### Search for the pressure that gives Zn8SeS7 (P3m1) a target volume per atom

At which pressure does Zn8SeS7 (P3m1) have a volume per atom of 17.2 Å³? A deviation of up to 0.2 Å³ is accepted. The search uses MACE-MPA-0 calculations run in MACE 0.3.16. The set of accessible settings is limited to 0, 5, 10, 15 and 20 GPa.

The first run is made at 0 GPa. It gives 20.6 Å³. Status: the value is too high. Known relation: pressure lowers the volume per atom. Next setting: 10 GPa. Result: 18.5 Å³. A linear estimate from the last two runs gives about 16.2 GPa. The closest setting available is 15 GPa. The run there gives 17.8 Å³. The last two results define a straight line. It meets the target near 19.3 GPa. The next run is at 20 GPa, the nearest available setting, and gives 17.2 Å³. This value is within the tolerance around the target of 17.2 Å³. The search is complete after four runs.